At which strain along [001] under uniaxial stress does AlCuPt2 (P4/mmm) reach a minimum optical phonon frequency of 97.6 cm⁻¹, within 0.4 cm⁻¹? We answer this with MACE-MPA-0 calculations in MACE. Runs can only be done at 0, +1.2, +2.4 and +3.6 %.

Starting at 0 %, the calculation yields 99.9 cm⁻¹. Starting from an extreme setting left just one direction open once the first value proved too high. Next in line is +2.4 %, which yields 94.7 cm⁻¹. Next, a linear estimate: about +1.1 %. The nearest available setting is +1.2 %, and it gives 97.5 cm⁻¹. Since this falls within the tolerance, no further run is needed.